## In2Ni3Sb2 (C2/m): finding the shear strain between [100] and [010] that gives a chosen mean nearest-neighbour distance

For In2Ni3Sb2 (C2/m) I wanted the shear strain between [100] and [010] at which the mean nearest-neighbour distance reaches 2.577 Å, within 0.001 Å. I searched for it with PET-OMAD-S calculations in UPET. The available settings are 0, +1.5, +3 and +4.5 %. No runs are possible between or beyond these values.

At 0 %, the first run gave 2.590 Å. My first run used a setting at one end of the available range, and its value was already too high. That left only the settings on one side, so I ran +3 % next, which gave 2.577 Å. Since this lies within the tolerance, no further runs were needed. The search took two runs in total.